Which of the crystals that contain lead reaches the target mean nearest-neighbour distance

We ask which of 12 crystals that contain lead has a mean nearest-neighbour distance of 3.17 Å, within 0.05 Å, and calculate the mean nearest-neighbour distance one candidate at a time with PBEsol in VASP 6.6.1. The table lists the mean atomic mass of each candidate, which is already known.

```json
[
  {"candidate": "Si3Ge4Pb (R3m)", "mean atomic mass (u)": 72.75},
  {"candidate": "SnPb6Te7 (R-3)", "mean atomic mass (u)": 161.08},
  {"candidate": "HfNiPb5 (P4/mmm)", "mean atomic mass (u)": 181.88},
  {"candidate": "CdSnPbH2 (P3m1)", "mean atomic mass (u)": 88.07},
  {"candidate": "Si5GeSnPb (Cm)", "mean atomic mass (u)": 67.37},
  {"candidate": "BaZrPb6 (P4/mmm)", "mean atomic mass (u)": 183.97},
  {"candidate": "Sr3Cu2PbO6 (P-1)", "mean atomic mass (u)": 57.76},
  {"candidate": "CaSn2PbO6 (R3m)", "mean atomic mass (u)": 58.07},
  {"candidate": "MgHgPb2As4 (I-4)", "mean atomic mass (u)": 117.37},
  {"candidate": "SiPb3O (Pm-3m)", "mean atomic mass (u)": 133.14},
  {"candidate": "In2Pb (antifluorite)", "mean atomic mass (u)": 145.61},
  {"candidate": "CsNaPb2I6 (P4/mmm)", "mean atomic mass (u)": 133.17}
]
```

Earlier work on crystals that contain lead shows the mean nearest-neighbour distance mostly rising together with the mean atomic mass, so candidates with a higher mean atomic mass are expected to have a larger mean nearest-neighbour distance.

The search starts with MgHgPb2As4 and yields 2.65 Å.

Since the value lies below the target, we choose a higher mean atomic mass and calculate SnPb6Te7 (161.08 u), which gives 3.19 Å.

With this result the search finds its crystal and stops after two runs.